Selecting from crystals of two elements a crystal of given density

Calculations with VASP, using RPBE+D4, are performed candidate by candidate in order to find which of 11 crystals of two elements has a density of 6.7 g/cm³, within 0.4 g/cm³. The candidates, together with their mean atomic mass, already known, are set out below.

| candidate | structure | mean atomic mass (u) |
|---|---|---|
| GaP | zinc blende | 50.35 |
| MoSi2 | I4/mmm | 50.71 |
| Cu3Au | Cu3Au type | 96.90 |
| TaC | rock salt | 96.48 |
| ScAl3 | Cu3Au type | 31.48 |
| CuI | zinc blende | 95.22 |
| TaSi2 | P6_222 | 79.04 |
| AlN | wurtzite | 20.49 |
| NiO | rock salt | 37.35 |
| PbO2 | fluorite | 79.73 |
| BN | zinc blende | 12.41 |

Which candidate to try is decided with reference to crystals of two elements, for which earlier work shows that a higher mean atomic mass is mostly accompanied by a higher density.

The calculation for TaSi2, the first candidate, yields 9.2 g/cm³.

Being too high, the result points towards a lower mean atomic mass. The choice falls on MoSi2 (50.71 u), which gives 6.5 g/cm³.

As the value lies within the tolerance of the target, this crystal is the one sought, found after two runs.